The aim here is to find the share of S replaced by Te at which the effective hole mass of Li2S (antifluorite) reaches 0.48 mₑ, within 0.01 mₑ. Calculations with r2SCAN+D3(BJ) in GPAW provide the answer. The geometry of each crystal came from an earlier relaxation with PBEsol, a method other than the one used for the values here. Because runs can only be performed at 0, 25, 75 and 100 %, the question comes down to choosing among these settings.

A first calculation at 25 % yields 0.64 mₑ. Too high, then. With just one result there is no telling which way to turn, so the search tries 75 % next and obtains 0.52 mₑ. A straight line through the last two runs reaches the target at about 92 %. The nearest available setting is 100 %, which gives 0.48 mₑ. That falls inside the tolerance, which brings the search to a close.